## Finding the pressure that gives ZnSnSeS (P-6m2) the wanted volume per atom

The goal is a volume per atom of 27.089 Å³ for ZnSnSeS (P-6m2), within 0.200 Å³. We change the pressure and calculate the volume per atom with rev-vdW-DF2, using VASP. Pick the setting from this list: 0, 1, 2 and 4 GPa. Other values cannot be run.

At 0 GPa, the first run gives 29.198 Å³. The current value is too high. Because pressure lowers the volume per atom, the next setting is 2 GPa. This run gives 26.506 Å³. The results at 0 GPa and 2 GPa bracket the target. Next we run at 1 GPa, between the two. It gives 27.613 Å³. The closest result is 27.613 Å³, from 1 GPa. It is still outside the tolerance. The target 27.089 Å³ lies between the results for the neighbours 1 GPa and 2 GPa. A straight line between these results crosses the target at about 1.5 GPa.